Screening crystals that contain bismuth by maximum zone-centre phonon frequency without LO shift

The question is which of 10 crystals that contain bismuth has a maximum zone-centre phonon frequency without LO shift of 212.0 cm⁻¹, within 20.0 cm⁻¹. The maximum zone-centre phonon frequency without LO shift is calculated with PET-OMat-S in UPET 0.3.1, one candidate at a time. For each candidate, the table gives the mean atomic mass, which is known in advance.

| candidate | structure | mean atomic mass (u) |
|---|---|---|
| Ca2BiBr | P-6m2 | 92.3 |
| Al5BiSb4 | R3m | 83.1 |
| TaPb2BiO6 | C2/m | 90.0 |
| Ba2Mn2BiSb3 | I4mm | 119.8 |
| GeBi2Te4 | I-4m2 | 143.0 |
| LiSnBi | half-Heusler | 111.5 |
| Ca3Ag3BiP2 | P-6 | 79.4 |
| In4BiSb2P | Pmm2 | 117.8 |
| Cr2InBiO6 | R3 | 52.4 |
| NiSnBi2O8 | C2/m | 60.3 |

The choice is guided by earlier results for crystals that contain bismuth, in which the maximum zone-centre phonon frequency without LO shift mostly falls as the mean atomic mass rises. The search opens with GeBi2Te4, for which the result is 105.2 cm⁻¹. Since the result lies below the target, the next candidate should have a lower mean atomic mass. The crystal Ba2Mn2BiSb3, with 119.8 u, gives 187.4 cm⁻¹. A linear estimate through the previous two points places the target at a mean atomic mass near 112.9 u. Of the untried candidates, LiSnBi with 111.5 u lies closest and comes out at 144.7 cm⁻¹. For LiSnBi the result departed from the target against expectation, showing that the mean atomic mass is only part of the picture. The search carries on from here. To bring the result up, a crystal with a lower mean atomic mass is needed, and Ca2BiBr, with a mean atomic mass of 92.3 u, gives 224.4 cm⁻¹. With this the result falls inside the tolerance, which identifies the crystal that was looked for.